We determine, through calculations with PBEsol in VASP, the share of As replaced by N at which the bulk modulus of GaAs (zinc blende) equals 86.9 GPa within 6.0 GPa. Runs were possible at 0, 25, 50, 75 and 100 % and at no other settings, which limits the question to these points.

A first calculation at 75 % gives 136.3 GPa. Since the value is too high and one point gives no direction, we try 50 % next, which yields 105.7 GPa. The straight line through the two latest points crosses the target at about 35 %, and the nearest available setting, 25 %, yields 84.1 GPa. The result falls within the tolerance, which ends the search after three runs.

The following table summarizes each of the runs described above, listed in the order they were made.

```
share replaced (%)  bulk modulus (GPa)
75                               136.3
50                               105.7
25                                84.1
```